To find out which pressure gives ZnPbTe2 (P-6m2) a lattice parameter a of 4.3146 Å, within 0.0030 Å, we carry out a series of PBE+D3(BJ) calculations in CP2K. Calculations are available only at the following settings: 0, 0.5, 1 and 1.5 GPa.

The search opens with a run at 0 GPa, which gives 4.3303 Å. The value so far is too high. Since pressure usually shortens the lattice parameters, the next setting to try is 1 GPa, which gives 4.2908 Å. Drawing a straight line through the two most recent results, the target lies at roughly 0.40 GPa. At the nearest setting, 0.5 GPa, the result is 4.3156 Å. This is close enough to 4.3146 Å to end the search, which took three runs in total.